Question: which strain along [111] under uniaxial stress gives CaRh2O4 (spinel) a band gap of 1.21 eV, to within 0.01 eV? Runs with CP2K 2026.2 at the optB88-vdW level settle it. All crystal structures had been relaxed with PBE before these calculations. The possible settings are 0, +1.5, +3 and +4.5 %, and no others.

The run at +4.5 % comes first and gives 1.12 eV. With the first run at an extreme setting and its value too low, the search can only continue to one side. +1.5 % gives 1.18 eV. A straight line through the last two runs reaches the target near 0.0 %. The nearest available setting, 0 %, gives 1.21 eV. That is within tolerance, so no further run is needed. The search took three runs.